**Target density for Sr3Ca4 (Cm): a search over the share of Ca replaced by La**

To find the share of Ca replaced by La for which the density of Sr3Ca4 (Cm) is 2.2 g/cm³ (within 0.1 g/cm³), I ran a series of PET-OMAD-S calculations in UPET. Only 0, 37.5, 62.5, 87.5 and 100 % can be used as settings.

At 100 %, the first calculation yields 4.8 g/cm³. First run: an extreme setting, and the value is too high. There is nothing further out in that direction, so the search moves the other way. 62.5 % gives 3.8 g/cm³. A straight line through the last two runs reaches the target at about 3 %. The nearest available setting is 0 %, which gives 2.2 g/cm³. This is within the tolerance of the target, so I stopped the search here.

I summarize every run from this section in the following table, in the order in which it was made.

| share replaced (%) | density (g/cm³) |
|---|---|
| 100 | 4.8 |
| 62.5 | 3.8 |
| 0 | 2.2 |